To find the crystal among 8 films that contain zinc whose work function is 4.172 eV, within 0.060 eV, the candidates were calculated one by one with VASP 6.6.1 at the PBE level.

The mean nearest-neighbour distance of each candidate is already known from earlier calculations and is listed in the table below.

```
candidate        crystal structure                    film  mean nearest-neighbour distance (Å)
Zr10Zn3Au2(100)                  –  8 Å, Au at the surface                                 2.89
Zr10Zn3Cu2(100)                  –  8 Å, Cu at the surface                                 2.87
MgZn2CdO4(010)                Amm2                   4.0 Å                                 1.97
Mg3Zn2O5(100)                 C2/m                  17.5 Å                                 2.06
ZnCu(110)                CsCl type                  10.5 Å                                 2.56
ZnAu(10-10)              NiAs type                  10.5 Å                                 2.64
Li2Zn(11-20)                   R3m                   7.1 Å                                 2.67
MgZnO2(010)                   Cmmm                  11.8 Å                                 1.93
```

Previous results for films that contain zinc reveal a tendency for a larger mean nearest-neighbour distance to accompany a smaller work function, and the candidates were chosen with this in mind.

Starting with ZnCu(110), the work function comes out as 4.706 eV. Because the last result is too high, Zr10Zn3Cu2(100) was taken next, as its mean nearest-neighbour distance of 2.87 Å is larger, and the calculation gives 3.569 eV. A linear estimate from the last two results places the target near a mean nearest-neighbour distance of 2.71 Å. Among the candidates left, Li2Zn(11-20) is closest at 2.67 Å, and its result is 3.034 eV. This does not fit the rule of thumb, since the result for Li2Zn(11-20) is further from the target, which means that more than the mean nearest-neighbour distance is involved, and the search continues. Because the last result is too low, ZnAu(10-10) was taken next, as its mean nearest-neighbour distance of 2.64 Å is smaller, and the calculation gives 4.153 eV. Since this result lies within the tolerance, this crystal is the one being looked for, and the search was complete after four runs.